We are looking among 13 crystals of space group I-4m2 for one with an elastic constant C33 of 167.6 GPa, to within 9.0 GPa. Each candidate is calculated separately with PET-MAD-S 1.6 in UPET 0.3.1.

For each candidate, the volume per atom is known from earlier calculations and is given in the following table.

```
candidate   volume per atom (Å³)
Mg3Be2Se4S                  21.7
Ga2InBi2As                  30.8
Zn4HgS5                     20.8
HfBN2Cl                     13.6
TiCuAgRu                    14.4
LiLaGa3                     19.8
Al2GaN3                     10.8
ZrBN2Cl                     13.8
MgCu2SeS2                   20.0
TiBN2Cl                     12.1
In2CuPS2                    22.6
Al2GaSb2As                  27.0
Ge5Pb                       26.0
```

To pick candidates we lean on earlier results for crystals of space group I-4m2: those with a larger volume per atom mostly have a lower elastic constant C33.

We begin with ZrBN2Cl and obtain 319.1 GPa. Above target, so we go to In2CuPS2, whose volume per atom is larger at 22.6 Å³. Result: 83.5 GPa. Fitting a straight line to the last two results gives an estimated volume per atom of 19.5 Å³. LiLaGa3, at 19.8 Å³, is the best match left. It yields 90.5 GPa. Too low. The next candidate is TiCuAgRu, with a smaller volume per atom of 14.4 Å³, and it gives 222.1 GPa. Closing this search with no result. The volume per atom we need lies between 14.4 Å³ and 19.8 Å³, judging from the results and from the rule we used to choose candidates. There is no candidate left untried in that range. Our best result was 222.1 GPa, obtained for TiCuAgRu.